At which biaxial strain in the plane normal to [111] does the volume per atom of Rh (fcc) come to 13.12 Å³, within 0.02 Å³? Runs with PBEsol in the unnamed plane-wave code were made to find out. Runs were possible only at the following settings: -2.5, -2.08, -1.67, -1.25, -0.83 and 0 %.

At 0 %, the first run gave 13.52 Å³. The next setting, −1.25 %, was chosen on the side indicated by the fact that stretching a crystal usually gives it more volume, as the value so far was too high. It gave 13.27 Å³. A straight line through the last two runs reached the target at about −2.00 %. The nearest setting available, −2.08 %, gave 13.11 Å³. That met the target of 13.12 Å³ within the tolerance, so the search stopped.